Searching among crystals of two elements for a target electron mean free path at 300 K

We search among 14 crystals of two elements for a crystal with an electron mean free path at 300 K of 18.7 nm, within 1.0 nm. We calculate the electron mean free path at 300 K for one candidate at a time with PBEsol in the unnamed plane-wave code.

Earlier calculations provide the Fermi velocity of each candidate, listed in the following table.

| candidate | mean Fermi velocity (×10⁵ m/s) |
|---|---|
| AgAu3 (Cmmm) | 11.603 |
| PtRh (P-3m1) | 3.294 |
| TaB2 (P6/mmm) | 8.893 |
| LiLu (CsCl type) | 3.187 |
| AlNi (R-3m) | 6.399 |
| AuPd (P4/mmm) | 5.074 |
| CuPt3 (I4/mmm) | 2.613 |
| Al2Pt (antifluorite) | 9.924 |
| Ag2Pt (CdI2 type) | 9.026 |
| NiH (rock salt) | 4.295 |
| TiAl3 (Cu3Au type) | 5.238 |
| NbW2 (P-3m1) | 8.053 |
| ZnCu (Pmma) | 11.532 |
| TiW2 (I4/mmm) | 4.466 |

Earlier results for crystals of two elements show that those with a higher Fermi velocity mostly have a longer electron mean free path at 300 K, and this guides the choice of candidates.

The first candidate is TiW2, whose electron mean free path at 300 K comes out at 6.9 nm. To bring the value up, we move to NbW2, which has a higher Fermi velocity (8.053 ×10⁵ m/s). Its result is 23.2 nm. A straight line through the last two results puts the target at a Fermi velocity of about 7.063 ×10⁵ m/s. Of the remaining candidates, AlNi comes closest (6.399 ×10⁵ m/s) and gives 18.5 nm. This crystal is therefore the one we look for, and the search ends.